This section looks for a crystal among 8 crystals that contain rubidium whose band gap is 2.38 eV, give or take 0.10 eV. Candidates are calculated one by one with HSE06@PBE in GPAW 26.7.0. Before these calculations, all structures were relaxed with PBEsol. We already know the mean atomic mass of each candidate, collected in the table below.

| candidate | mean atomic mass (u) |
|---|---|
| Rb2S (P6_3/mmc) | 68 |
| Rb2SnPbIBr5 (Pmmm) | 102 |
| RbCdF3 (cubic perovskite) | 51 |
| RbLiNb2O6 (R32) | 37 |
| RbKS3 (Cmc2_1) | 44 |
| Rb2PNO6 (Pm) | 31 |
| Rb2SnBr4Cl2 (I4/mmm) | 76 |
| CsRbSCl6 (P4/nmm) | 51 |

Earlier work on crystals that contain rubidium suggests a helpful rule for them: where the mean atomic mass is higher, the band gap is mostly smaller. This guides the choice. The first candidate is Rb2PNO6, with a band gap of 5.09 eV. That is too high, so we turn to a crystal with a higher mean atomic mass: Rb2S, whose mean atomic mass is 68 u. It gives 3.17 eV. A straight line through the last two results puts the target at a mean atomic mass of about 83 u. Of the remaining candidates, Rb2SnBr4Cl2 (76 u) comes closest, and it gives 2.46 eV. It therefore matches the target of 2.38 eV, and the search is complete.